**Finding the biaxial strain in the (001) plane at which InCuAgSn (Pm) reaches a set volume per atom**

I search for the biaxial strain in the (001) plane that gives InCuAgSn (Pm) a volume per atom of 18.83 Å³ (tolerance 0.02 Å³), calculating with LDA in CP2K 2026.2. The settings available to me are -2.4, -1.2, 0, +1.2 and +2.4 %, and no others.

I start at +1.2 %, which gives 18.96 Å³. The last result is too high, and stretching a crystal usually gives it more volume. I therefore chose 0 % as the next setting. Result: 18.83 Å³. This is close enough to 18.83 Å³, and the search ends.